The aim here is to find the pressure at which Sr2PtS2O2 (Imm2) has a lattice parameter c of 13.78 Å, within 0.02 Å. The calculations use PBE in GPAW. We only have calculations at 0, 3, 6 and 9 GPa, so those are the settings to choose from.

At 0 GPa, the first result is 14.16 Å. The value so far is too high. Since pressure usually shortens the lattice parameters, the next setting to try is 6 GPa, which gives 13.89 Å. Going by a straight line through the last two runs, the target should be at about 8.4 GPa. Running at the nearest setting, 9 GPa, gives 13.78 Å. This lands within the tolerance around the target of 13.78 Å, so no further runs are needed.